For Sc4AlIn3N8 (Cm), which share of In replaced by Ga gives a formation energy of -1.2483 eV/atom, within 0.0070 eV/atom? We answer this with calculations in Quantum ESPRESSO, using PBEsol. The choice of settings is limited to 0, 33.3, 66.7 and 100 %, and no further values can be calculated.

At 66.7 %, the starting point, the result is -1.1980 eV/atom.

Too high, then. Since one run alone does not indicate the direction, we make a second at 100 % and obtain -1.2498 eV/atom.

The value lies inside the tolerance, so the search finishes with two runs.